At what strain along [0001] under uniaxial stress does the band gap of GaInO3 (P6_3/mmc) reach 1.46 eV, within 0.01 eV? Calculations with LDA in Quantum ESPRESSO answer this. PBEsol was used for the preceding structure relaxation. Calculations can be run at -1.5, 0, +1.5 and +3 % and at no other settings.

Starting at 0 % gives a value of 1.49 eV. The result is too high. With only one point, the direction is unknown. A second run at +3 % gives 1.41 eV.

The next setting comes from a straight line through the last two runs, which gives about +1.1 %. The nearest available choice is +1.5 %. The run there gives 1.46 eV. This is within the tolerance of the target. The search ends.